Search over biaxial strain in the (110) plane for Nb4N3 (I4/mmm). Target volume per atom: 11.741 Å³ ± 0.020 Å³. Method PBE, program VASP 6.6.1. We can compute at -1.5, -0.75, 0, +0.75 and +1.5 %, and at no setting in between.

The first calculation, at +1.5 %, returns 12.183 Å³. As stretching a crystal usually gives it more volume, a value that is too high calls for a step toward 0 %. That run gives 11.962 Å³. The last two runs put the target at about −1.50 % on a straight line. The closest setting, −1.5 %, gives 11.746 Å³. That meets the target of 11.741 Å³ within tolerance. Search closed after three runs.